Adjustment of the band gap of AlSb (zinc blende) by biaxial strain in the (001) plane

This entry records the search for the biaxial strain in the (001) plane at which the band gap of AlSb (zinc blende) reaches 0.69 eV, within 0.02 eV. Each run is an LDA calculation performed in VASP. Calculations are available only at the following settings: -4.5, -3, -1.5 and 0 %.

A first calculation at 0 % returns 1.11 eV. At the extreme setting used first, the value was too high. This leaves only the settings on one side to be tried. The run at -1.5 % gives 0.98 eV.

The straight line defined by the last two runs meets the target at approximately -4.8 %. The next run is therefore made at -4.5 %, the nearest available setting, giving 0.69 eV. With this result inside the tolerance, the search is complete after three runs.

The following table records every run discussed here, in the sequence of execution.

```
strain (%)  band gap (eV)
0                    1.11
-1.5                 0.98
-4.5                 0.69
```